Among 11 crystals of four elements, a crystal with a band gap of 1.85 eV, within 0.10 eV, is sought. Candidates are calculated one after the other with r2SCAN in GPAW 26.7.0.

For each candidate, the formation energy has been determined in earlier calculations. These values are collected in the table below.

| candidate | formation energy (eV/atom) |
|---|---|
| LuYSi2O7 (C2) | -3.456 |
| Ti4AlSi4Ge3 (C2) | -0.433 |
| RbK3Sn2I12 (P1) | -1.171 |
| Ta4V6SiGe (P-3m1) | -0.323 |
| Ni8Si6GeSn (Amm2) | -0.275 |
| Ti2TaVSi4 (Pmmm) | -0.402 |
| Mg2CdGeO4 (Cm) | -1.746 |
| ZrTiSn2O6 (Pmm2) | -2.521 |
| KLaHf2O6 (Fm-3m) | -3.447 |
| ZrHfW2S8 (C2/m) | -1.145 |
| Cd4TeSe2S (Pmm2) | -0.710 |

The selection is guided by a trend seen in earlier results for crystals of four elements: where the formation energy is higher, the band gap is mostly smaller.

1. A first calculation was made for Ni8Si6GeSn, giving 0.00 eV.
2. The value is too low. The search moves to a lower formation energy. For Mg2CdGeO4, with -1.746 eV/atom, the result is 0.51 eV.
3. To bring the result up, a candidate with a lower formation energy is needed. The next calculation is for ZrTiSn2O6, with a formation energy of -2.521 eV/atom, and gives 1.80 eV.

With this result, the crystal sought is identified, and the search is stopped.